We sought the biaxial strain in the (001) plane at which the effective hole mass of WMoSe2S2 (Pm) reaches 0.71 mₑ, within 0.02 mₑ, using r2SCAN calculations in VASP 6.6.1. Before these calculations, the structures were relaxed with r2SCAN+D3(BJ), which is a different method. Only the settings -3, -1.5, 0, +1.5 and +3 % can be computed.

A first calculation at 0 % yielded 0.77 mₑ.

Since one run alone gives no direction and the value was too high, a second run followed at -1.5 %. It yielded 0.86 mₑ.

A linear estimate from the last two runs places the target near +1.0 %. We used the nearest available setting, +1.5 %, and obtained 0.71 mₑ.

This meets the tolerance. In total, the search required three runs.